To find a crystal among 12 crystals that contain zinc with a formation energy of -2.22 eV/atom to within 0.05 eV/atom, sequential PBE+D3(BJ) calculations were carried out in Quantum ESPRESSO 7.5. Each candidate is listed below together with its known mean atomic mass.

| candidate | mean atomic mass (u) |
|---|---|
| ZnCdBr2Cl2 (Cm) | 68.1 |
| ZnCd3Cl8 (C2/m) | 57.2 |
| ZnCd2Br6 (P-3m1) | 85.5 |
| ZnPbSe2 (P-6m2) | 107.6 |
| Mg3ZnS4 (Pm-3m) | 33.3 |
| ZnSnO2 (P4/nmm) | 54.0 |
| MgZnH4O4 (P2/m) | 15.8 |
| ZnCd2HgSe2S2 (R3m) | 89.1 |
| ZnCdBrN (R3m) | 67.9 |
| Zn2SO4 (P2/c) | 32.4 |
| ZnSiO3 (C2/m) | 28.3 |
| Zn2NCl (R3m) | 45.1 |

Among crystals that contain zinc, a higher mean atomic mass had mostly gone with a higher formation energy in earlier results, and this was used to select the next candidate.

The calculation for ZnCdBr2Cl2, the first candidate, yielded -1.13 eV/atom.

This result was too high, so a crystal with a lower mean atomic mass was taken next: ZnSiO3, with 28.3 u, gave -2.20 eV/atom.

This crystal was accordingly the one sought, and no further candidates were examined after two runs.